This search covers 11 crystals that contain tungsten, and the aim is a formation energy of -0.796 eV/atom within 0.040 eV/atom. Candidates are calculated one by one with LDA in SIESTA 5.4.2. The table below lists the mean nearest-neighbour distance for each candidate, taken from earlier calculations.

| candidate | structure | mean nearest-neighbour distance (Å) |
|---|---|---|
| Pt3Ru3W2 | P-6m2 | 2.6892 |
| Hf2WMoSi8 | Cmm2 | 2.6089 |
| CsRbW4S12 | F-43m | 2.4910 |
| WSeS | P-6m2 | 2.4658 |
| WMoS6 | P4/mmm | 2.3040 |
| TaCr2W2 | I4/mmm | 2.6040 |
| Ta6WGe7 | C2/m | 2.5987 |
| Nb3WTeSe4S3 | Cm | 2.4969 |
| PtWSe4 | P2/m | 2.5270 |
| TaWSiC | R3m | 2.2528 |
| Ta2WMoN4 | P3m1 | 2.1590 |

Among crystals that contain tungsten, a larger mean nearest-neighbour distance has mostly gone with a higher formation energy in earlier results. The choice of candidates follows this trend.

For Pt3Ru3W2, the first candidate, the formation energy comes out as -0.202 eV/atom. With the result too high, WSeS is chosen for its smaller mean nearest-neighbour distance of 2.4658 Å. It yields -0.805 eV/atom. Here the search stops, since this crystal meets the target within the tolerance.